For BaSnO3 (cubic perovskite), we searched for the strain along [001] under uniaxial stress yielding a volume per atom of 14.666 Å³ within 0.006 Å³, with each run calculated at the PET-OMat-S level in UPET 0.3.1. Runs can be carried out only at -1.5, -1, -0.5 and 0 %, with no intermediate settings.

At −1.5 %, the initial run returns 14.587 Å³. With the current value too low, the choice of the next setting follows from the fact that stretching a crystal usually gives it more volume. Accordingly, −0.5 % is calculated next and yields 14.663 Å³. The result lies close enough to 14.666 Å³ to fall within the tolerance, and no further runs are needed.